The aim is the biaxial strain in the (11-20) plane at which Al2Ga2InP5 (R3m) has a mean nearest-neighbour distance of 2.3987 Å (tolerance 0.0040 Å). Runs were done with PBE in CP2K 2026.2. There are no runs outside -3, 0, +1.5 and +3 %, so intermediate settings cannot be checked.

First run, at +3 %: 2.4389 Å. Current result: too high. Stretching a crystal usually moves its atoms apart, so the correction points one way, and +1.5 % is the next run. It gives 2.4236 Å. A straight line through the last two runs hits the target at about -0.9 %. The nearest available setting is 0 %, which gives 2.4011 Å. That is close enough to 2.3987 Å to be within the tolerance, so no further runs are needed.